Calculations with PBE in GPAW 26.7.0 were used to find the pressure at which TiTaSiC (R3m) attains a change in volume per atom of -0.848 %, within 0.100 %. Results can be obtained at 1.5, 3, 4.5 and 6 GPa, and at no other settings.

The search was begun at 4.5 GPa, where -2.356 % was obtained. As the value was too low and the direction of change was not yet known, a second run was made at 6 GPa. It gave -3.079 %.

A straight line through the last two runs reaches the target at about 1.4 GPa. The nearest available setting, 1.5 GPa, gave -0.821 %. The target of -0.848 % was thus met within the tolerance, and no further runs were made.